This search asks at which pressure AlCu2Ag (R3m) reaches a volume per atom of 13.325 Å³, within 0.030 Å³. VASP 6.6.1 with PBEsol supplies the values. Only the settings 0, 1.5, 3, 4.5 and 6 GPa are available for a run, and the search stays within them.

At 0 GPa, the first calculation yields 13.473 Å³. So far the value is too high. We know that pressure lowers the volume per atom. This points to 3 GPa as the next setting, and it yields 13.196 Å³. From a straight line through the last two points, the target lies at about 1.6 GPa. The nearest setting, 1.5 GPa, gives 13.333 Å³. This lies within the tolerance, so the search stops after three runs.